### Locating the biaxial strain in the (001) plane at which NiRuSi2 (P2_1) reaches a target mean nearest-neighbour distance

Search over biaxial strain in the (001) plane for NiRuSi2 (P2_1). Goal: mean nearest-neighbour distance 2.362 Å ± 0.002 Å. Each run uses PBEsol in VASP. Runs are available only at -3.6, -2.4, -1.2 and 0 %.

Starting at 0 %, the calculation gives 2.368 Å. The value is too high. Since stretching a crystal usually moves its atoms apart, the next setting is −1.2 %, which gives 2.362 Å. This meets the target of 2.362 Å within tolerance, so no further runs are needed.